The pressure that gives AlIn5N6 (Cm) a chosen lattice parameter b

The task is to find a pressure for AlIn5N6 (Cm). At that pressure, the lattice parameter b should be 3.3846 Å, within 0.0040 Å. Calculations with PBEsol in VASP 6.6.1 answer this. The settings at which a calculation may be performed are restricted to 0, 2.5, 5, 7.5 and 10 GPa.

The first run is at 0 GPa. It gives 3.4555 Å. So far the result was too high. It is known that pressure usually shortens the lattice parameters. That pointed to 5 GPa as the next setting. The run gave 3.4169 Å. A linear estimate from the last two runs points to about 9.2 GPa. The run at 10 GPa is the nearest possible. Its value is 3.3828 Å. The target is 3.3846 Å, and this is within the tolerance. We stop here.